## Searching crystals of space group P3m1 for a target minimum direct gap

We search 10 crystals of space group P3m1 for one with a minimum direct gap of 1.305 eV within 0.070 eV, calculating the minimum direct gap with r2SCAN+D4 in the unnamed code for one candidate at a time. Each candidate's mean atomic mass, known in advance, appears in the table below.

| candidate | mean atomic mass (u) |
|---|---|
| Ga3InSe4 | 79.98 |
| GaAlAs2 | 61.64 |
| Zn4SeS3 | 54.58 |
| Zn3CdS4 | 54.60 |
| GaAlN2 | 31.18 |
| GaIn2P3 | 65.38 |
| Ga4TeSe2S | 74.56 |
| Al4Te2SeS | 59.27 |
| Ga5InN6 | 45.62 |
| Al4Se3S | 47.11 |

In earlier results for crystals of space group P3m1, the minimum direct gap is mostly smaller where the mean atomic mass is higher. This guides which candidate we examine next. Starting with GaAlN2, we find a minimum direct gap of 3.479 eV. Being above the target, this points to a crystal with a higher mean atomic mass, and GaIn2P3, at 65.38 u, yields 0.995 eV. The straight line through the last two results meets the target at a mean atomic mass of about 61.11 u, so GaAlAs2, with 61.64 u, comes next. It gives 1.265 eV. This crystal therefore matches the target of 1.305 eV, and the search stops after three runs.